Which of 8 crystals of space group P4/mmm has a minimum direct gap of 1.73 eV, within 0.06 eV? To answer this, the minimum direct gap is calculated for one candidate at a time with PBE+D3 in CP2K 2026.2. All crystal structures were relaxed beforehand with PBEsol.

Known values of mean atomic mass for the candidates are as follows.

\begin{tabular}{lr}
\hline
candidate & mean atomic mass (u) \\
\hline
MgZnO2 & 30 \\
KLaSn2O6 & 51 \\
CsLiPb2Br6 & 103 \\
Na2BrCl & 40 \\
BaSrLi2H6 & 24 \\
Mg2Cd2SO3 & 44 \\
CsNaPb2Br6 & 105 \\
CsKPb2Br6 & 107 \\
\hline
\end{tabular}

The choice is guided by earlier results for crystals of space group P4/mmm: within that group, those with a higher mean atomic mass mostly show a smaller minimum direct gap.

For Na2BrCl, the first candidate, the minimum direct gap comes out at 4.59 eV. Since the result exceeds the target, CsKPb2Br6 is chosen next for its higher mean atomic mass of 107 u. Its value is 1.39 eV. Joining the last two results by a straight line gives a mean atomic mass of about 100 u for the target. CsLiPb2Br6, with 103 u, is the closest of those remaining and gives 1.44 eV. The result is below the target, which points to a crystal with a lower mean atomic mass. KLaSn2O6, whose mean atomic mass is 51 u, gives 1.76 eV. The crystal sought has therefore been found, after four runs.